## Search among crystals that contain scandium for a target formation energy

Target: formation energy of -0.5373 eV/atom, tolerance 0.0400 eV/atom. Candidates: 13 crystals that contain scandium. Method: rev-vdW-DF2. Program: VASP. Calculations are made one candidate at a time. Table: volume per atom of each candidate, taken from earlier calculations.

```
candidate    structure  volume per atom (Å³)
ScHO2           Cmc2_1                  10.6
Sc3GeSbSe7        P3m1                  24.5
ScNbTe2Se2       P-6m2                  25.7
ScGeSbS4           R3m                  22.2
ScBiSb2Te6         R3m                  32.5
Sc2TeSe2          R-3m                  26.2
ScSnSbTe4          R3m                  31.4
Sc6Al2O          Fm-3m                  18.9
ScGaGe2S5         P3m1                  19.9
Sc4CdTe7         P-3m1                  29.4
Sc2TeSe2           R3m                  25.4
ScGeSbTe3Se         Pm                  28.5
Sc3SbTe6           R3m                  30.4
```

In earlier results for crystals that contain scandium, crystals with a larger volume per atom mostly also had a higher formation energy, and this is used to direct the search. Run 1, Sc2TeSe2 (R3m): -1.5210 eV/atom. Below target. Selecting a larger volume per atom: ScBiSb2Te6, volume per atom 32.5 Å³, result -0.4143 eV/atom. Assuming a linear relation between the last two points gives 31.7 Å³. The remaining candidate closest to this in volume per atom is ScSnSbTe4 (31.4 Å³). Its value is -0.5578 eV/atom. This is the crystal that was looked for. No further candidates are examined.